### Finding the pressure that gives Ga2BiAs (P-4m2) a chosen lattice parameter a

The aim is a lattice parameter a of 5.2355 Å for Ga2BiAs (P-4m2), within 0.0020 Å, and the setting to vary is the pressure. Each run is an LDA calculation in SIESTA. I can only run the calculation at 0, 0.5, 1, 1.5 and 2 GPa, so I will restrict the search to these settings.

At 0 GPa I obtain 5.2689 Å.

The value so far is too high. Since pressure usually shortens the lattice parameters, I move to 1 GPa, which gives 5.2485 Å.

Drawing a straight line through the last two results, I expect the target near 1.64 GPa. I take the closest available setting, 1.5 GPa, and get 5.2368 Å.

This is close enough to the target of 5.2355 Å, and the search ends after three runs.

The table below lists all the runs I have just described, in the order in which I made them.

```
pressure (GPa),a (Å)
0,5.2689
1,5.2485
1.5,5.2368
```